# Matching a target band gap within crystals that contain germanium

The question is which of 8 crystals that contain germanium has a band gap of 2.8 eV, within 0.1 eV. The band gap is calculated with PBE0@PBE in GPAW, one candidate at a time. The geometries come from a prior relaxation with rev-vdW-DF2.

For each candidate, the mean atomic mass is already known. It is given below.

```
candidate,structure,mean atomic mass (u)
Ge5Sn3TeSe7,Pm,87.5
GeBiSbS4,Cm,75.9
GeSn3S8,P2/m,57.1
GeBiSbSe4,Cm,102.8
Ge8Se7S,Pm,72.9
Ge4Se3S,Pm,69.9
Ge2Sn2TeSeS2,Pm,81.7
GeSn3O4,Cm,61.6
```

Earlier results for crystals that contain germanium show a trend. Those with a higher mean atomic mass mostly have a smaller band gap. This guides the choice of candidates.

The first calculation is for GeBiSbSe4. The result is 0.7 eV.

The last result is too low. A crystal with a lower mean atomic mass is next. This is GeSn3O4, with a mean atomic mass of 61.6 u. It gives 2.8 eV.

This is the crystal looked for. The search concludes.